This search looks for the pressure at which the maximum atomic spin moment of YFeNi4Se8 (F-43m) comes to 2.749 μB, within 0.010 μB, using PBE in GPAW 26.7.0. The search is limited to the settings 0, 1.5, 3, 4.5 and 6 GPa.

At 0 GPa, the first calculation yields 2.886 μB. Because the first run already sits at an extreme setting and its value is too high, the search can only move in one direction. The next run takes 1.5 GPa and yields 2.820 μB.

A straight line through the two latest results meets the target near 3.1 GPa, so the next run uses 3 GPa and returns 2.752 μB. This value falls within the tolerance, and the search concludes.